Using PW91 in SIESTA, we calculate the maximum zone-centre phonon frequency without LO shift of candidates from a set of 10 crystals that contain yttrium, one at a time, until one lies within 20 cm⁻¹ of 490 cm⁻¹.

From earlier calculations we already know the volume per atom of every candidate. The values are collected here:

| candidate | structure | volume per atom (Å³) |
|---|---|---|
| LaYO3 | P3m1 | 15.287 |
| YSc2N3 | I4/mmm | 12.717 |
| YGaN2 | R-3m | 12.330 |
| YGaN2 | P-4m2 | 15.124 |
| Y2InN3 | P-3m1 | 14.251 |
| YAlN2 | R-3m | 11.656 |
| Y4AlPd4Bi | P4/m | 22.325 |
| Y2O3 | P-3m1 | 13.778 |
| YSc2N3 | P-3m1 | 12.579 |
| YRh | CsCl type | 20.139 |

For crystals that contain yttrium, earlier results suggest that the volume per atom and the maximum zone-centre phonon frequency without LO shift move in opposite directions: a larger volume per atom mostly means a lower maximum zone-centre phonon frequency without LO shift. The choice of candidate follows this rule.

First we calculate YAlN2 and get 612 cm⁻¹.

That is too high, so we move to a crystal with a larger volume per atom: Y2InN3, at 14.251 Å³. It gives 547 cm⁻¹.

A linear estimate from the last two results points to a volume per atom of roughly 16.527 Å³. The closest candidate left is LaYO3, at 15.287 Å³, which gives 489 cm⁻¹.

This is the one we were looking for, found after three runs.